The question here is which of 13 crystals that contain yttrium has a minimum direct gap of 3.5 eV to within 0.1 eV. We calculate the minimum direct gap candidate by candidate with PBEsol, using Quantum ESPRESSO.

We start from the formation energy values of the candidates, which earlier calculations have already provided.

| candidate | formation energy (eV/atom) |
|---|---|
| YAlSe3 (Imma) | -1.20 |
| LaYO3 (P-6m2) | -3.33 |
| KYMgN2 (P-4m2) | -0.73 |
| YSb5O12 (R-3m) | -1.70 |
| Y3ScGa2N6 (C2/m) | -1.23 |
| LaYS3 (P3m1) | -2.11 |
| Y3AlCdS7 (P6_3) | -1.65 |
| YAlGaN3 (I4mm) | -0.92 |
| YAl3N4 (Cm) | -1.34 |
| YAl2InN4 (P3m1) | -0.99 |
| Y2O3 (P-42_1c) | -3.43 |
| YAl2GaN4 (Cm) | -1.12 |
| Y2ScInN4 (R-3m) | -1.41 |

We are guided by earlier results for crystals that contain yttrium, in which a higher formation energy mostly came with a smaller minimum direct gap.

We begin with Y3ScGa2N6, whose minimum direct gap comes out at 1.2 eV.

Being below the target, this calls for a candidate with a lower formation energy. Y2O3, at -3.43 eV/atom, gives 3.5 eV.

The result falls within the tolerance, so this is the crystal the search was after.